Tuning the pressure of Au (fcc) by volume per atom

The question is which volume per atom gives Au (fcc) a pressure of -7.0 GPa, within 2.0 GPa. Runs at several settings with BLYP in the unnamed plane-wave code answer it. For reference, the available settings are 16.855, 17.123, 17.902, 18.681 and 21.793 Å³, and no others.

We begin at 17.123 Å³, which gives 19.1 GPa. The value so far is too high. Since a smaller volume means a higher pressure, the next run moves to 17.902 Å³, which gives 10.9 GPa. A linear estimate based on the two most recent runs points to about 19.60 Å³. Running at the nearest setting, 18.681 Å³, gives 4.7 GPa. The target is still ahead in the same direction. A run at 21.793 Å³ gives -8.2 GPa. This lies within the tolerance, so the search ends after four runs.